**Which of the crystals of three elements meets a set band gap**

Using GPAW with r2SCAN, we calculate the band gap of 10 crystals of three elements one at a time, until one reaches 2.8 eV within 0.1 eV. Structural relaxation was done separately, with PBEsol.

The candidates and their known mean atomic masses are as follows.

| candidate | structure | mean atomic mass (u) |
|---|---|---|
| AlGa2N3 | I-4m2 | 34.74 |
| CoWGe | P-62m | 105.13 |
| MnFeIr6 | P4/mmm | 158.01 |
| PbTiO3 | Amm2 | 60.61 |
| AlCuTe2 | R-3m | 86.43 |
| ScNbO4 | P-4m2 | 33.64 |
| InH3O3 | P6_3/m | 23.69 |
| ZrTi3O8 | C222 | 30.23 |
| RbNbO3 | Amm2 | 45.27 |
| ScZn2Ni | Heusler | 58.60 |

Guiding the search is a trend seen earlier in crystals of three elements, whose members with a higher mean atomic mass mostly show a smaller band gap.

The first candidate is AlCuTe2, with a band gap of 0.0 eV. Below target, so we choose a lower mean atomic mass. InH3O3 (23.69 u) gives 3.2 eV. A straight line through the last two results puts the target at a mean atomic mass of about 31.53 u. Of the candidates left, ZrTi3O8 comes nearest with 30.23 u, and it gives 2.7 eV. This crystal is the one sought, so the search ends after three runs.